We have 10 crystals of space group Amm2 that contain cadmium. We want one whose maximum zone-centre phonon frequency without LO shift is 303.5 cm⁻¹, give or take 10.0 cm⁻¹. Candidates are calculated one by one with PET-OMat-S in UPET.

Below is the volume per atom for each candidate. These values come from earlier calculations.

\begin{tabular}{lr}
\hline
candidate & volume per atom (Å³) \\
\hline
MnCd3S4 & 25.036 \\
Zn2CdCuO4 & 14.012 \\
MgZn2CdS4 & 22.334 \\
Zn2CdNiO4 & 13.977 \\
Zn2Cd2TeSeS2 & 26.242 \\
Cd3PbSe4 & 32.474 \\
Mg2Cd2TeSeS2 & 27.994 \\
Zn2CdSnO4 & 15.932 \\
MgZnCd2O4 & 14.513 \\
CaZn2CdO4 & 15.454 \\
\hline
\end{tabular}

For crystals of space group Amm2 that contain cadmium, earlier results link volume per atom and maximum zone-centre phonon frequency without LO shift. Where the volume per atom is larger, the maximum zone-centre phonon frequency without LO shift is mostly lower. That steers the search.

1. CaZn2CdO4 comes first. Its maximum zone-centre phonon frequency without LO shift is 544.1 cm⁻¹.
2. Too high. The next candidate should have a larger volume per atom. We take Zn2Cd2TeSeS2 (26.242 Å³), which gives 253.3 cm⁻¹.
3. Drawing a straight line through the last two results suggests a volume per atom of about 24.380 Å³. Next is MnCd3S4, which comes nearest with 25.036 Å³. It returns 283.4 cm⁻¹.
4. The last two results, joined by a straight line, point to a volume per atom of roughly 24.231 Å³. Next: MgZn2CdS4 (22.334 Å³), result 331.4 cm⁻¹.

After four runs, the search stops without finding the crystal. The results and the guiding rule point to a volume per atom between 22.334 Å³ and 25.036 Å³. No candidate left untried lies in that interval. The nearest was MnCd3S4, with 283.4 cm⁻¹.